### Which of the crystals that contain iodine has the wanted band gap

Calculations in the unnamed code with PBE give the band gap of one candidate at a time. The search covers 11 crystals that contain iodine. The target is 0.954 eV, within 0.060 eV.

The volume per atom of every candidate is known from earlier calculations. Here they are.

```
candidate     structure  volume per atom (Å³)
K2CaIN           P4/mmm                  31.5
In2Tl2IBr2Cl       P4mm                  35.3
Cs2HgPdI6        I4/mmm                  44.9
Cs2SnI3Br3         Fmm2                  44.5
Cs2NaPb3I9        P-3m1                  52.0
Cs2TlPb3I9        P-3m1                  52.0
Sr2CuI2Cl4       I4/mmm                  34.9
Ca2CuI2Cl4       I4/mmm                  32.8
Rb2SnPbI6        P4/mmm                  50.9
Ba2CuI2Cl4       I4/mmm                  35.0
SrHgPI             Pmm2                  35.6
```

We can use a trend here. Earlier results for crystals that contain iodine show that the band gap is mostly larger where the volume per atom is larger. This points to the next candidate.

The first candidate is Sr2CuI2Cl4. Its band gap comes out at 0.000 eV.

That is too low. So a crystal with a larger volume per atom comes next: Cs2HgPdI6, whose volume per atom is 44.9 Å³. It gives 0.947 eV.

It meets the tolerance. This crystal is the answer, found after two runs.